Search across indium-doped crystals for a given change in volume per atom

This workflow searches 12 indium-doped crystals for a change in volume per atom of 3.23 %, accepting results within 0.10 %. Each candidate is calculated in turn with PBEsol in VASP. The candidates and their distance to the site's neighbours, as found in earlier calculations, are as follows.

```
candidate	crystal structure	defect	mean distance to neighbours (Å)
ZnO	P4_2/mnm	In-doped, cell of 32 atoms	2.090
SnSb	rock salt	In-doped, cell of 32 atoms	3.062
Ge3Sn3N8	R-3m	In-doped, cell of 28 atoms	2.099
MgCdS2	R-3m	In-doped, cell of 28 atoms	2.693
MgZnSiO4	I2_12_12_1	In-doped, cell of 28 atoms	2.182
MgSnO3	R-3	In-doped, cell of 40 atoms	2.193
Na2CdSiO4	C222_1	In-doped, cell of 32 atoms	2.042
SiC	P6_3mc	In-doped, +1% biaxial strain in the (0001) plane, cell of 32 atoms	2.120
MgCdSn2P4	I-4	In-doped, cell of 32 atoms	2.563
Hg2TeS	R3m	In-doped, cell of 28 atoms	2.705
ZnAl2O4	Cmcm	In-doped, cell of 42 atoms	2.255
TlPt5Si	P4/mmm	In-doped, +2.25% biaxial strain in the (001) plane, cell of 28 atoms	2.863
```

For indium-doped crystals, earlier calculations indicate that a smaller change in volume per atom mostly accompanies a larger distance to the site's neighbours. The candidates are ranked accordingly.

First, In-doped ZnO is calculated, giving 2.52 %.

Too low. The next choice is In-doped Na2CdSiO4, whose distance to the site's neighbours of 2.042 Å is smaller, and it yields 3.25 %.

The value is close enough to 3.23 %, so this is the crystal required.